Which biaxial strain in the (001) plane brings the minimum direct gap of ZrTiSnPbO6 (Imm2) to 2.50 eV, within 0.02 eV? Calculations with r2SCAN, done in VASP, settle this. The available settings are -2.4, -1.2, 0, +1.2 and +2.4 %. No other setting can be run.

The search starts at +2.4 %. The result is 2.24 eV. The value from the first run is too low. That run used an extreme setting, so only one direction is left. We take 0 % next. The result is 2.51 eV. This is within the tolerance. The search ends. Interpolation between the runs puts exactly 2.50 eV at about +0.09 %.